The question here is which of 9 point defects in crystals that contain antimony has a change in volume per atom of −0.86 %, within 0.10 %. The change in volume per atom is calculated with PBEsol in GPAW, one candidate at a time.

We begin from the distance to the site's neighbours of each candidate, known from earlier calculations and shown in the table below.

| candidate | crystal structure | defect | mean distance to neighbours (Å) |
|---|---|---|---|
| Al5GaSb2As4 | Cm | Ge-doped, cell of 24 atoms | 2.5578 |
| Ga3Sb2As | Imm2 | In-doped, cell of 30 atoms | 2.7125 |
| In6SbAs2P3 | P3m1 | Te-doped, cell of 36 atoms | 2.8696 |
| Ga3SbAs2 | P3m1 | Si-doped, cell of 24 atoms | 2.4068 |
| AlGaInSb3 | Imm2 | 16.7% Ge | 2.5524 |
| Ga4B2Sb3As3 | P3m1 | 8.33% Sn | 2.6864 |
| GeSnSb2 | I-42d | 25% Bi | 3.1176 |
| GaSb | zinc blende | Ge-doped, cell of 32 atoms | 2.4592 |
| Ga2In2SbAs3 | R3m | Sn-doped, cell of 32 atoms | 2.6472 |

Earlier results for point defects in crystals that contain antimony show that those with a larger distance to the site's neighbours mostly have a larger change in volume per atom. This guides the choice of the next candidate.

The search opens with Ga4B2Sb3As3 with 8.33% Sn, whose change in volume per atom is 1.45 %. Since the result is too high, we move to Si-doped Ga3SbAs2, whose distance to the site's neighbours of 2.4068 Å is smaller. Its result is −0.83 %. This is the crystal that was sought, so the search ends here.